The aim is a density of 1.535 g/cm³ (tolerance 0.010 g/cm³) for H4C8N (P-1), to be reached by varying the pressure. Calculations use PET-OMat-S+D3(BJ) in UPET. Calculations are available only at 0, 1, 2, 3 and 4 GPa.

The first run, at 0 GPa, gives 1.453 g/cm³. 1 GPa is chosen next because the value is too low and pressure raises the density. This run gives 1.541 g/cm³.

The search is complete after two runs, since this value matches the target within the tolerance. By interpolation, the setting for exactly 1.535 g/cm³ is about 0.93 GPa.